The task: find the strain along the line at right angles to a shortest lattice vector under uniaxial stress at which WMoSe4 (single layer) has an electron affinity of 3.837 eV, within 0.008 eV. We calculate with PBE in GPAW. Here the calculation accepts only a few settings, namely 0, +0.75, +1.5 and +2.25 %.

We start with 0 % and obtain 3.775 eV. Our first choice is the setting at one end of the range, and the result is too low. Only one side is left to search. We continue with +0.75 %, which gives 3.816 eV.

That brings us closer without reaching the target. We go further, to +1.5 %, which gives 3.856 eV. No available setting meets the tolerance. The target of 3.837 eV falls between +0.75 % and +1.5 %, of which +1.5 % comes closer with 3.856 eV. Interpolating linearly between them, we expect the target at roughly +1.14 %.